The question is which pressure gives CdH6C2 (P2_1/c) a density of 3.237 g/cm³, within 0.040 g/cm³. Runs at several settings with HSE06+D3(BJ) in the unnamed plane-wave code answer it. For reference, the available settings are 0, 2, 4 and 6 GPa, and no others.

We begin at 0 GPa, which gives 2.524 g/cm³.
It is known that pressure raises the density. With the current value too low, the next setting to try is 2 GPa, which yields 2.965 g/cm³.
The last two points define a straight line that meets the target at about 3.2 GPa. At 4 GPa, the closest available setting, the value is 3.224 g/cm³.
This falls within the tolerance, so the search is complete.